## The maximum gap near the Fermi level of rhenium-doped crystals and a search for a set value

The task is to find, among 8 rhenium-doped crystals, a crystal whose maximum gap near the Fermi level is 0.392 eV within 0.010 eV. Each candidate is calculated in turn with PBE+D3(BJ), using GPAW. The change in volume per atom of every candidate is already known from earlier calculations. The table lists these values.

| candidate | crystal structure | defect | change in volume (%) |
|---|---|---|---|
| Mo2Se3S | P3m1 | Re-doped, cell of 24 atoms | -1.4 |
| MoSeS | P-3m1 | Re-doped, −3% biaxial strain in the (0001) plane, cell of 24 atoms | -0.4 |
| WMoTeS3 | P3m1 | Re-doped, cell of 24 atoms | -0.9 |
| Mo4Te3Se2S3 | P3m1 | Re-doped, cell of 36 atoms | -0.6 |
| WSeS | P6_3mc | Re-doped, cell of 24 atoms | -1.0 |
| Mo2SeS3 | P-6m2 | Re-doped, cell of 36 atoms | -0.7 |
| WMoSe4 | P-6m2 | Re-doped, cell of 24 atoms | -1.0 |
| WMo3S8 | Pmm2 | Re-doped, cell of 24 atoms | -0.9 |

Guide for the search: in earlier results for rhenium-doped crystals, a larger change in volume per atom mostly came with a smaller maximum gap near the Fermi level.

For the first candidate, Re-doped Mo4Te3Se2S3, the result is 0.205 eV. This is too low, so the next candidate has a smaller change in volume per atom: Re-doped WMoTeS3, at -0.9 %. It gives 0.386 eV. With 0.386 eV, Re-doped WMoTeS3 meets the target after two runs.